Which of 10 crystals that contain tantalum had a shear modulus of 91 GPa, within 4 GPa? To find out, we calculated the shear modulus of one candidate at a time, using PET-OMat-S in UPET. Earlier calculations had given us the formation energy for each candidate. The table below lists them.

| candidate | formation energy (eV/atom) |
|---|---|
| TaPt2Si3 (Pmc2_1) | −0.586 |
| TaNb2C3 (P-3m1) | −0.565 |
| Ti2TaRu3 (P4/mmm) | −0.609 |
| TiTaC2 (P4/mmm) | −0.825 |
| Ta3Si4Ge2 (C2) | −0.366 |
| TaNbW2CN3 (P4mm) | −0.448 |
| Ta2WSi6 (C222) | −0.401 |
| Ti2TaN3 (R32) | −1.419 |
| Ta3Nb2VN6 (P31m) | −1.126 |
| TaV2Ge6 (C222) | −0.173 |

We used a trend seen in earlier results for crystals that contain tantalum: those with a higher formation energy mostly had a lower shear modulus. This guided which candidate we picked.

The search started with TiTaC2. The calculation gave 187 GPa. The last value was too high, so we looked for a higher formation energy. With −0.366 eV/atom, Ta3Si4Ge2 fit, and it gave 116 GPa. From a linear estimate through the last two points, the target lay near a formation energy of −0.204 eV/atom. The nearest candidate left was TaV2Ge6, with −0.173 eV/atom. Its result was 89 GPa. That was close enough: TaV2Ge6 gave 89 GPa. We needed three runs to find it.